We look for the share of Ag replaced by Na that brings the lattice parameter c of Ag2GeS3 (Cmc2_1) to 6.397 Å. A deviation of 0.030 Å is allowed. The method is PBE, in GPAW 26.7.0. Runs are possible only at 0, 25, 50, 75 and 100 %.

The calculation at 75 % comes first. It gives 6.170 Å. This is too low. One run does not show which way to go. So a second run is made at 100 %. It gives 5.953 Å. From the last two runs, a straight line puts the target at about 49 %. The nearest setting is 50 %. There we get 6.389 Å. That is close enough. The search took three runs.